At what strain along [0001] under uniaxial stress does the minimum direct gap of AlGa2InO6 (R3) reach 4.20 eV, to within 0.01 eV? We answer this with calculations using HSE06@PBE in GPAW. The crystal structures used here had been relaxed beforehand with another method, PBE. Runs are available only at -2, -1, 0, +1 and +2 %, and no intermediate settings may be used.

We begin at 0 % and obtain 4.10 eV.

That lies too low, but with only one result we cannot yet tell which way to move. A second run at +2 % gives 3.97 eV.

From a linear estimate through the last two runs, the target should lie near −1.5 %. The closest setting on offer is −2 %, which gives 4.20 eV.

Since this is close enough to the target of 4.20 eV, no further runs are needed.